Which share of Te replaced by Se gives AlAgSiTe4 (I-4) the volume per atom I want

This page records a search for the share of Te replaced by Se that brings the volume per atom of AlAgSiTe4 (I-4) to 23.81 Å³ (tolerance 0.30 Å³), using PBEsol in the unnamed code. I have 0, 25, 50, 75 and 100 % to choose from when setting up runs, and nothing in between.

I began with 0 % and got 29.54 Å³. The next run uses 25 % and gives 28.16 Å³. I chose it because the first run, made at the extreme setting, gave a result that was too high, so only settings on one side were left. That step went the right way but not far enough, so I went further, to 50 %. It gives 26.75 Å³.

Right direction, not far enough yet. Next is 75 %, giving 25.26 Å³. A straight line through the last two runs reaches the target at about 99 %. The nearest setting available is 100 %, which gives 23.71 Å³. The target of 23.81 Å³ is met within the tolerance, and the search stops.